This section searches 9 crystals that contain copper for a minimum direct gap of 0.8 eV within 0.1 eV. Each candidate is calculated in turn with PBEsol+U in VASP. A relaxation with PBEsol provides the crystal structures used here. We start from the known mean atomic mass of the candidates, listed below.

```
candidate   structure  mean atomic mass (u)
GaCuSe2         I-42d                  72.8
Cu2Ag2TeO6       C2/m                  51.5
AlCuSn2P4         I-4                  56.5
InCuSn2P4         I-4                  67.5
Cu2AuCl3       Cmc2_1                  71.7
LiCuS        P4_2/mmc                  34.2
Li2Cu2TeO6       C2/m                  33.1
Na2Cu2TeO6       C2/m                  36.1
CuAuRe2O8         I-4                  63.4
```

Earlier results for crystals that contain copper show that those with a higher mean atomic mass mostly have a smaller minimum direct gap. This guides the choice of candidates.

We calculate InCuSn2P4 first and obtain 0.4 eV. The result is too low. A lower mean atomic mass points to AlCuSn2P4, with 56.5 u, and the calculation gives 0.8 eV. The value lies within the tolerance, so this is the crystal in question and no further candidates need checking.